The question is at which strain along [100] under uniaxial stress the volume per atom of ScTaC2 (Pmmn) reaches 11.53 Å³, within 0.01 Å³. This can be answered with calculations using r2SCAN in VASP. The set of settings is fixed at -3, -2, -1 and 0 %, and runs outside that set are not possible.

The first calculation is at 0 % and yields 11.74 Å³.

So far the result is too high, and because stretching a crystal usually gives it more volume, the search moves to -2 %. That run gives 11.60 Å³.

A straight line through the last two runs reaches the target at about -3.0 %. The nearest available setting is -3 %, which gives 11.53 Å³.

That is within tolerance of the target, so the search stops here.